Using PBEsol in the unnamed plane-wave code, I searched for the biaxial strain in the (0001) plane at which TiZnO3 (R-3) has a density of 5.094 g/cm³, to within 0.010 g/cm³. The available runs cover -1.2, 0, +1.2 and +2.4 % and nothing in between.

I start at 0 % and get 5.240 g/cm³. With the value too high, I used what is known from physics: stretching a crystal usually lowers its density. That pointed me to +2.4 %, and the run gave 5.100 g/cm³. This lies close enough to the target of 5.094 g/cm³, and I stopped after two runs.